Which of 11 crystals that contain sodium has a band gap of 5.99 eV, within 0.30 eV? We calculate the band gap for one candidate at a time. Each run uses HSE06@PBE in GPAW. Structure relaxation was done separately, with PBEsol. The following table gives the known mean atomic mass of every candidate.

\begin{tabular}{lrr}
\hline
candidate & structure & mean atomic mass (u) \\
\hline
NaBiSe2 & R-3m & 97 \\
NaAgIBr & R3m & 84 \\
Rb5NaSe3 & P-62m & 76 \\
Na2Ga2Si3GeO12 & P1 & 27 \\
NaLiMgGeO4 & C2/m & 24 \\
Cs2NaLaBr5Cl & I4mm & 86 \\
Na2ZnSiO4 & C222\_1 & 25 \\
NaLi3F4 & Pm-3m & 15 \\
NaLiTa2O6 & P4/mmm & 49 \\
Na2LiF3 & Immm & 18 \\
Cs2NaLiH4O4 & Cm & 30 \\
\hline
\end{tabular}

Earlier data on crystals that contain sodium help here. In these, the band gap is mostly smaller where the mean atomic mass is higher. This tells us which candidate to try.

First comes NaLiTa2O6. The calculated band gap is 4.12 eV.

The last result is too low. We therefore try Na2Ga2Si3GeO12, whose mean atomic mass of 27 u is lower. This gives 5.79 eV.

The tolerance is met. We have found the crystal we were looking for.